The target is a lattice parameter a of 5.81 Å for Zr2HfTiO8 (C222), within 0.07 Å. The setting to vary is share of O replaced by S. Each run uses WC in SIESTA 5.4.2. The settings at which a calculation may be performed are restricted to 0, 12.5, 75 and 100 %.

The first result is 7.05 Å. It comes from the run at 100 %.

An end setting was tried first, and the value was too high. The remaining settings all lie on one side of it. Next comes 75 %, which gives 6.96 Å.

Progress, but not enough. The next run goes further, to 12.5 %. The result is 5.84 Å.

The value is close enough to the target. No further runs are needed.